Our target is a density of states near the Fermi level of 0.76 states/eV per atom for Ga2Co (P4/mmm), within 0.01 states/eV per atom. We vary the thickness of a film with (001) faces and calculate each setting with PBE in GPAW. The answer has to come from a fixed set of settings, because runs are possible only at 5.7, 11.4, 17.1 and 22.8 Å.

Our first setting is 17.1 Å. It gives 0.56 states/eV per atom.
Too low. With only one run we lack a direction, so we calculate at 11.4 Å and find 0.68 states/eV per atom.
The direction is right and the step too short, so we continue to 5.7 Å and obtain 0.76 states/eV per atom.
That meets the target: at 5.7 Å the value is 0.76 states/eV per atom.